## Searching crystals of two elements for a target density

The task is to find which of 12 crystals of two elements has a density of 5.41 g/cm³, to within 0.50 g/cm³. We work through the candidates one by one. The calculations use PET-OMat-S in UPET 0.3.1.

The mean atomic mass of each candidate is already known. It is listed below.

```
candidate  structure  mean atomic mass (u)
WAs         wurtzite                   129
LiAg           P-3m1                    57
Sn5C3          P-43m                    79
NbW8          I4/mmm                   174
Cu2Rh         I4/mmm                    77
Co3Pd           Imm2                    71
Ir7Sb          Fm-3m                   183
Al5Cu           Pmmn                    33
RhIr            Pmmm                   148
GaPd2           Pnma                    94
Ge11Sn5           Pm                    87
IrSn          P6/mmm                   155
```

For crystals of two elements, earlier results show that the mean atomic mass and the density mostly rise together. So a higher mean atomic mass points to a higher density. I chose candidates with this in mind. For Co3Pd, the first candidate, we get 9.72 g/cm³. This is too high. So we pick a crystal with a lower mean atomic mass: Al5Cu, with 33 u. It gives 3.49 g/cm³. Fitting a straight line to the last two results, we expect the target at a mean atomic mass of about 45 u. The best match left is LiAg, with 57 u. This gives 5.33 g/cm³. This result is within the tolerance, so the search is over. This is the crystal we wanted.